The transverse strain of TaNbO4 (P2_1/c) depends on the strain along [100] under uniaxial stress, and PBEsol runs in VASP 6.6.1 are used to find where it reaches 0.58 %, within 0.10 %. The workflow accepts -3, -1.5, +1.5 and +3 % as settings and no others.

The initial run is made at +3 % and gives -1.20 %.
The current value is too low. Since a crystal that is stretched in one direction usually shrinks across it, the next run uses -1.5 %, which gives 0.58 %.
That lies within the tolerance, which ends the search.